The search concerns which of 11 crystals of space group R3m has an elastic constant C12 of 33.4 GPa to within 2.0 GPa. Candidates are evaluated one by one using PET-OMAD-S in UPET 0.3.1. Earlier calculations provide the volume per atom of every candidate, and these values are collected below.

```
candidate	volume per atom (Å³)
TiCdAs2	24.1
ZrAgTeSe	22.9
YSc4In2N7	12.0
MgSiGe	19.6
ZnCdO2	13.8
SiGePbC	19.7
K4ZnBiAs	39.5
Cd2Hg2Te3Se	33.0
Al5As2P2N	19.2
Zn2Hg2Te3Se	29.8
In3BP4	21.8
```

In previous results for crystals of space group R3m, the volume per atom and the elastic constant C12 tend to move in opposite directions, so a larger volume per atom is taken to indicate a lower elastic constant C12 when candidates are selected.

1. For SiGePbC, chosen as the starting candidate, the elastic constant C12 is found to be 46.8 GPa.
2. A larger volume per atom is sought next because the value is too high, and TiCdAs2, with a volume per atom of 24.1 Å³, gives 61.8 GPa.
3. Against the rule of thumb, TiCdAs2 gives a value further from the target. The volume per atom is therefore not the only relevant factor, and further candidates are examined. As the result is too high, Zn2Hg2Te3Se is calculated next, its volume per atom of 29.8 Å³ being larger. It yields 33.5 GPa.

The target of 33.4 GPa is thus met by this crystal, and no further candidates were examined.